# Picking a candidate from crystals of 5 elements with a given band gap

We have 11 crystals of 5 elements and want the one whose band gap is 3.57 eV, give or take 0.10 eV. Each candidate is calculated separately with PBE in CP2K 2026.2. The crystal structures were relaxed beforehand with PBEsol, not with the method used for these values. The mean atomic mass is already known for every candidate, as listed below.

```
candidate      structure  mean atomic mass (u)
Cu4BiAs2PS4           Pm                    64
K2SiSnCO7         P2_1/m                    29
Ba2Pd4Sb2PN         P4mm                    99
Sc2Al4GaInO12         P1                    29
ZrHfTiVO8             Pm                    41
BaSrHf2Pt4Bi4        R3m                   183
SrHfTaNbO8            Cm                    56
ScAlGaInS6            R3                    45
Ba4I2BrClF4         I4mm                    83
Li4Ti2SiGeO10      P-4m2                    21
Ba2Ca2CdPd3O8     P4/mmm                    57
```

Looking at earlier results for crystals of 5 elements, the ones with a higher mean atomic mass mostly show a smaller band gap, so the mean atomic mass serves as a guide in the choice. Starting with K2SiSnCO7, the result is 3.26 eV. We are below the target, so I chose Li4Ti2SiGeO10, which has a lower mean atomic mass (21 u). The calculation gives 3.52 eV. So this crystal is the one, found after two runs.